Locating the biaxial strain in the (001) plane that yields a desired minimum direct gap for Mg4ZrN4 (P-43m)

We determine the biaxial strain in the (001) plane at which Mg4ZrN4 (P-43m) attains a minimum direct gap of 4.400 eV to within 0.009 eV, using PBE0@PBE in GPAW. Prior relaxation of the structures used PBE. Calculations are available only at 0, +0.5, +1 and +1.5 %.

We start at 0 % and obtain 4.572 eV.

The first run used a setting at one end of the available range and gave a value above the target, so only settings on one side remain. The next run, at +1 %, gives 4.453 eV.

The last two results, joined by a straight line, meet the target at roughly +1.45 %. At +1.5 %, the nearest setting, the calculation yields 4.394 eV.

The search is complete after three runs, since this value matches the target within the tolerance.

Below, the runs appear in the order in which they were made.

```
strain (%)  minimum direct gap (eV)
0                             4.572
1                             4.453
1.5                           4.394
```